I had 11 crystals that contain scandium and wanted one with a Debye temperature of 633.9 K, give or take 20.0 K. Using PBEsol in Quantum ESPRESSO, I calculated the Debye temperature for one candidate after another. The table below lists the mean nearest-neighbour distance for every candidate, taken from earlier calculations.

```
candidate	structure	mean nearest-neighbour distance (Å)
ScAlIn2N4	Cmmm	2.18
Sc4Bi3Sb	Pm-3m	2.95
ScInN2	Pmma	2.12
ScP	rock salt	2.62
Sc2AlGaN4	P4/mmm	2.13
ScAl2GaN4	P4mm	2.01
ScAl2N3	P3m1	1.93
ScZr3Ru4	Im-3m	2.78
ScAl2GaN4	R3m	2.08
ScAl2InO6	R3	1.92
Sc7Ti	P-6m2	3.10
```

To pick the next candidate, I leaned on a pattern seen in earlier results for crystals that contain scandium: where the mean nearest-neighbour distance is larger, the Debye temperature is mostly lower.

The search opens with ScAl2InO6, whose Debye temperature turns out to be 683.1 K.

The result is above the target, so I picked ScAl2GaN4 (P4mm), whose mean nearest-neighbour distance is larger at 2.01 Å. It gives 916.2 K.

The rule of thumb failed for ScAl2GaN4 (P4mm), whose result moved away from the target. So the mean nearest-neighbour distance is only part of the picture, and I continued. Since the value is too high, I chose ScP, with a mean nearest-neighbour distance of 2.62 Å, which is larger. The result is 553.1 K.

The value is too low, so the next candidate has a smaller mean nearest-neighbour distance: ScAlIn2N4, at 2.18 Å, giving 621.2 K.

That value is what I was looking for, so the search ends with this crystal.